For Y2AlGa2InN6 (P1), the strain along [001] under uniaxial stress was sought at which the calculated minimum direct gap equals 2.54 eV within 0.01 eV. All runs used LDA in SIESTA. Only the settings -1.5, -0.75, 0, +0.75 and +1.5 % were accessible in the calculations.

At −1.5 %, the initial value is 2.63 eV. At the outermost setting the value already exceeded the target, which leaves settings on one side only. Of these, 0 % is run next, with a result of 2.54 eV. The result meets the target of 2.54 eV within the tolerance, which ends the search.